We want to find the share of Si replaced by Sb at which Si3C (P-4m2) attains a lattice parameter a of 3.429 Å, to within 0.004 Å. This is done with a series of calculations using r2SCAN in VASP. The settings available for the runs are limited to 0, 3.33, 8.33 and 16.67 %.

A first calculation at 3.33 % returns 3.450 Å. Because the value exceeds the target and one point alone does not reveal the trend, we add a run at 8.33 %, which yields 3.473 Å. That step was in the wrong direction, and a run on the other side, at 0 %, yields 3.428 Å. This lies within the tolerance of the target, so the search ends here. An interpolation between the runs places the setting for exactly 3.429 Å at about 0.15 %.